Among 15 crystals of three elements, a crystal with a minimum direct gap of 0.7 eV, within 0.1 eV, is sought. Calculations with r2SCAN in GPAW are carried out for one candidate after another.

Values of the formation energy from earlier calculations are given below for all candidates.

```
candidate         formation energy (eV/atom)
GeSnO4 (P-42_1m)                     -1.8149
Pb4SeS3 (C2/m)                       -0.6788
MgZrN2 (P3m1)                        -1.5223
WTeO6 (P2/m)                         -1.6303
Ga3As2P (I-4m2)                      -0.4671
BaIF (P4/nmm)                        -3.2658
Zn2CdO3 (I4/mmm)                     -1.3435
K5LiSe3 (P-62m)                      -1.1821
SiCO4 (P-3m1)                        -1.4223
Ge5TeSe4 (C2/m)                      -0.1073
CdPbSe2 (P6_3mc)                     -0.6277
Ge6TeSe5 (Cm)                        -0.1468
Cs3SbBr6 (Fm-3m)                     -1.6023
SiSn3O8 (P2/m)                       -2.0216
V2Pb3O8 (C2)                         -2.0537
```

In the earlier results for crystals of three elements, the minimum direct gap was mostly smaller for crystals whose formation energy is higher. This trend guided the order in which candidates were examined. The first candidate is V2Pb3O8, and its minimum direct gap comes out as 3.1 eV. A crystal with a higher formation energy is required, as the last value is too high. Ga3As2P, whose formation energy is -0.4671 eV/atom, yields 1.4 eV. Since the value is too high, a candidate with a higher formation energy is chosen. Ge5TeSe4 (-0.1073 eV/atom) gives 0.2 eV. A straight line through the last two results puts the target at a formation energy of about -0.2572 eV/atom. Of the remaining candidates, Ge6TeSe5 comes closest with -0.1468 eV/atom, and it gives 0.7 eV. The target 0.7 eV is thereby met, so this crystal was taken as the one looked for.